Which thickness of a film with (11-20) faces gives KCaCO3F (P-6m2) a mean nearest-neighbour distance of 1.793 Å, within 0.001 Å? Each run is a PBE+D3(BJ) calculation in SIESTA 5.4.2. The available settings are 5.1, 7.6, 10.2 and 12.7 Å, and no runs can be made at other values.

Initial setting 10.2 Å gives 1.784 Å. Below target. To find the direction, a second run at 12.7 Å: 1.781 Å. That went the wrong way. Trying 7.6 Å instead gives 1.785 Å. Right direction, not far enough. Next at 5.1 Å: 1.793 Å. This is within the tolerance, so the search ends.